At which thickness of a film with (001) faces does the electron affinity of GeN2 (Pa-3) reach 3.624 eV, within 0.009 eV? Calculations with N12 in VASP answer this. We are restricted to the settings 4.7, 7, 9.4 and 11.7 Å, since these are the only ones for which calculations can be run.

Starting at 4.7 Å, we find 3.649 eV.
A value that is too high at the very edge of the range leaves only one side to search. Of the settings on that side, 7 Å comes next. It gives 3.626 eV.
This lies within the tolerance of the target, so the search ends after two runs.